The task is to find which of 13 crystals that contain gallium has a minimum direct gap of 3.02 eV, within 0.10 eV. The minimum direct gap is calculated with PBEsol in VASP 6.6.1, one candidate at a time. We begin from the formation energy of the candidates, available from earlier calculations and listed below.

```
candidate           formation energy (eV/atom)
Ga5AsP3N (Imm2)                        -0.2923
Ba2Ga2HgO6 (R-3m)                      -1.7744
GaInC3N6 (R3c)                         -0.0338
AlGaCu2O4 (Imm2)                       -1.7739
AlGaIn2N4 (P-42m)                      -0.4889
Al2GaIn2Sb5 (Imm2)                     -0.0914
Al4GaAs4P (R3m)                        -0.4236
Al2Ga2GeO8 (C2/m)                      -2.3857
Sc2Ga3InN6 (Pm)                        -0.7069
Y3Al3Ga2N8 (Pm)                        -1.1849
ZnGa2S4 (Cccm)                         -0.4612
La2GaInO6 (R3)                         -2.5583
Ga3B2P5 (R3m)                          -0.1844
```

For crystals that contain gallium, previous results indicate that the formation energy and the minimum direct gap tend to move in opposite directions, those with a higher formation energy mostly having a smaller minimum direct gap. We use this to pick candidates.

First we calculate La2GaInO6, which gives 3.75 eV. To bring the value down, we move to a higher formation energy and take Ba2Ga2HgO6, at -1.7744 eV/atom. The calculation gives 0.63 eV. A linear estimate from the last two results places the target near a formation energy of -2.3749 eV/atom. The closest candidate left is Al2Ga2GeO8, with -2.3857 eV/atom. It yields 3.02 eV. The result meets the target of 3.02 eV within the tolerance, and this crystal is the one sought.